This entry records the search for the strain along [100] under uniaxial stress at which the volume per atom of SrCaRu2O6 (I-42m) reaches 11.900 Å³, within 0.008 Å³. Each run is an r2SCAN calculation performed in VASP. Calculations are available only at the following settings: -2, -1, 0, +1 and +2 %.

The initial setting is -1 %, and the corresponding result is 11.768 Å³. So far the result is too low. It is known that stretching a crystal usually gives it more volume. The search therefore moves to 0 %, which yields 11.810 Å³. From the last two runs, a linear estimate puts the target at about +2.1 %. Of the settings available, +2 % lies closest, and there the result is 11.895 Å³. This lies within the tolerance around the target of 11.900 Å³, and the search ends after three runs.

The table that follows gathers all of the runs described above, in their original order.

| strain (%) | volume per atom (Å³) |
|---|---|
| -1 | 11.768 |
| 0 | 11.810 |
| 2 | 11.895 |